The aim of this numerical experiment is to find the pressure at which the mean nearest-neighbour distance of Ta3AgW4 (Pm) reaches 2.735 Å, within 0.002 Å, using PET-OMat-S calculations in UPET 0.3.1. Runs are available at 0, 5, 10 and 15 GPa and at no other setting.

The search opens with a run at 0 GPa, which gives 2.750 Å. As the current result is too high and pressure usually brings the atoms closer together, the search continues on the side this indicates, with 10 GPa. That run gives 2.719 Å. A linear estimate based on the two latest runs puts the target near 4.8 GPa. Running at 5 GPa, the nearest available setting, we obtain 2.735 Å. The target of 2.735 Å is thus met within the tolerance, which concludes the search.